Cu2AgGe (Pm): strain along [010] under uniaxial stress needed for a given mean nearest-neighbour distance

At which strain along [010] under uniaxial stress does Cu2AgGe (Pm) have a mean nearest-neighbour distance of 2.556 Å? Tolerance 0.001 Å. Runs use PET-OMAD-S in UPET. We can compute at -4.5, -3, -1.5 and 0 % and at no other settings.

Started at 0 %. Result: 2.561 Å. -1.5 % is next, because stretching a crystal usually moves its atoms apart and the value so far is too high. It gives 2.555 Å. That is within the tolerance. We stop here.